# Adjustment of pressure to set the density of YSe (rock salt)

The density of YSe (rock salt) was to be brought to 6.073 g/cm³, within 0.010 g/cm³, by choice of the pressure. The runs used vdW-DF-cx in SIESTA 5.4.2. The set of settings was fixed in advance at 0, 1, 2, 3 and 4 GPa, so runs could be made at these values only.

At 0 GPa, the first run gave 5.942 g/cm³. Because pressure raises the density and the value so far was too low, the setting 2 GPa was tried next. It gave 6.077 g/cm³. The search closed at 2 GPa, where the value of 6.077 g/cm³ met the target of 6.073 g/cm³. The runs, interpolated, placed an exact 6.073 g/cm³ near 1.94 GPa.